At which biaxial strain in the (001) plane does the maximum zone-centre phonon frequency without LO shift of CsMgF3 (cubic perovskite) come to 349.3 cm⁻¹, within 3.0 cm⁻¹? Calculations with PBEsol in VASP answer this. Runs are available only at the following settings: 0, +0.8, +1.6 and +2.4 %.

Starting at 0 %, the calculation gives 310.0 cm⁻¹.

The extreme setting used first gave a value below the target, so the search continues on one side only, with +1.6 %. The result is 348.8 cm⁻¹.

The result meets the target of 349.3 cm⁻¹ within tolerance. The search ends after two runs.